We are given 10 crystals that contain tin and wish to find one whose band gap lies within 0.20 eV of 3.72 eV. The band gap is computed for a single candidate at a time, with HSE03 in VASP. Before these calculations were made, each structure was relaxed using LDA. The mean atomic mass of each candidate is already known and is given in the table below.

```
candidate         structure  mean atomic mass (u)
TiSnO4                I-4m2                    38
SnO2               I4_1/amd                    50
MgSnO3                  R-3                    38
Ge9Sn                    Cm                    77
SiGe18Sn                 Cm                    73
SnPbTeSe              I-4m2                   133
SnPbTeS                 R3m                   121
Ba2TiSnO6             Fm-3m                    54
BaSnO3     cubic perovskite                    61
Sn2TeSe              P4/mmm                   111
```

For crystals that contain tin, earlier results indicate that the band gap is mostly smaller where the mean atomic mass is higher. We let this steer the search. The first candidate is Ge9Sn, whose band gap comes out at 0.00 eV. To bring the value up, we move to TiSnO4, whose mean atomic mass of 38 u is lower. Its result is 3.78 eV. So this is the crystal we were seeking, and no further candidates need be examined.